### Adjusting share of S replaced by Te to reach a chosen density in Cu3SbS4 (I-42m)

This search looks for the share of S replaced by Te at which Cu3SbS4 (I-42m) reaches a density of 5.1 g/cm³, within 0.1 g/cm³. I ran the calculations with PET-OMat-S in UPET. Only the settings 0, 25, 50, 75 and 100 % are open to me for calculations.

The first run, at 0 %, gave 4.6 g/cm³. Because the first result was too low at the extreme setting, only one side of the range is left to search. I took 50 % next and obtained 5.5 g/cm³. From a straight line through the last two runs I expected the target near 28 %. The run at 25 %, the nearest setting, gave 5.1 g/cm³. The result lies within the tolerance of the target, so no further runs are needed.